Here is a search problem. For FeNi3 (R-3m), at which biaxial strain in the (0001) plane does the strain normal to the plane come to -1.4 % within 0.1 %? The runs use SevenNet-0 in SevenNet. The available settings are limited to -2, -1, +1 and +2 %.

Run one is at -2 % and yields 1.3 %. The value so far is too high. Since a crystal that is stretched in a plane usually gets thinner across it, the next setting should be +1 %. It gives -0.7 %.

Using a linear estimate through the last two points gives about +2.0 %. The nearest setting is +2 %, and there the value is -1.4 %. That is close enough to the target of -1.4 %, and we can stop.